Among 13 crystals of three elements, one with a refractive index of 1.8, within 0.1, is sought. The refractive index is calculated for one candidate at a time at the PBEsol level with Quantum ESPRESSO 7.5. Below, the candidates are given with the band gap known from earlier calculations.

| candidate | band gap (eV) |
|---|---|
| CsRb2I3 (P-3m1) | 3.53 |
| CsCaF3 (cubic perovskite) | 7.10 |
| Sr3AsCl3 (Pm-3m) | 1.49 |
| SrMgF4 (R-3m) | 5.83 |
| Sr2TeS (P4/mmm) | 1.73 |
| MgBeSe2 (P3m1) | 2.56 |
| KHF2 (I4/mcm) | 7.10 |
| Cs3BrCl2 (Immm) | 4.49 |
| NaBrF2 (R-3m) | 2.57 |
| LiBO2 (I-42d) | 7.16 |
| NaLi2F3 (Immm) | 7.39 |
| GeSnO4 (I-4m2) | 1.29 |
| HfSi5N8 (I-4) | 3.37 |

Candidates are selected on the basis that, for crystals of three elements, earlier results mostly link a larger band gap with a lower refractive index.

A value of 2.4 is obtained for MgBeSe2, the first candidate. The value exceeds the target, so a candidate with a larger band gap is chosen. For SrMgF4 (5.83 eV), 1.5 is obtained. From a straight line through the two most recent results, a band gap of about 4.74 eV is expected to meet the target. Cs3BrCl2 (4.49 eV) comes closest among those left and gives 1.6. Since this result is too low, a crystal with a smaller band gap is selected next: CsRb2I3, with 3.53 eV, which gives 1.8. This result is within the tolerance, so this crystal was identified as the one sought.